In4Te3S3 (Cm), density. Want 5.94 g/cm³, within 0.01 g/cm³. Will scan biaxial strain in the (100) plane. PBE+D3(BJ) calculations in VASP 6.6.1. We can compute at -3, -2, -1 and 0 % and at no other settings.

First run at 0 %: 5.75 g/cm³. Value too low at this point. Stretching a crystal usually lowers its density, so we try -2 % next. The run gives 5.87 g/cm³. From a straight line through the last two results: about -3.2 %. Nearest setting, -3 %, gives 5.94 g/cm³. The result is within the tolerance. The search is finished after three runs.